The question was which pressure brings the Fermi velocity of NbW (CsCl type) to 8.126 ×10⁵ m/s, give or take 0.060 ×10⁵ m/s. I answered it with PBE runs in GPAW 26.7.0. Keep in mind that the settings are limited to 0, 4, 8 and 16 GPa.

First I tried 16 GPa. The result was 8.928 ×10⁵ m/s. The first run used a setting at one end of the range, and its value was too high. So only settings on one side are left. Next I tried 4 GPa. It gives 8.084 ×10⁵ m/s. This lies within the tolerance of the target. The search took two runs. Interpolating between runs, exactly 8.126 ×10⁵ m/s would be reached at about 4.60 GPa.